Task: find the pressure at which the density of NbCoCu (Imma) reaches 9.33 g/cm³, within 0.02 g/cm³. Calculations with MACE-MPA-0 in MACE 0.3.16 answer this. The answer must come from runs at 0, 3, 6 and 12 GPa, since these are the only settings that can be computed.

Run 1 is at 0 GPa: 9.08 g/cm³.

The value is too low. Since pressure raises the density, the next run uses 3 GPa, which gives 9.21 g/cm³.

A linear estimate from the last two runs puts the target at about 5.8 GPa. The run at 6 GPa, the closest setting, gives 9.33 g/cm³.

At 6 GPa, with 9.33 g/cm³, the target of 9.33 g/cm³ is met. The search took three runs.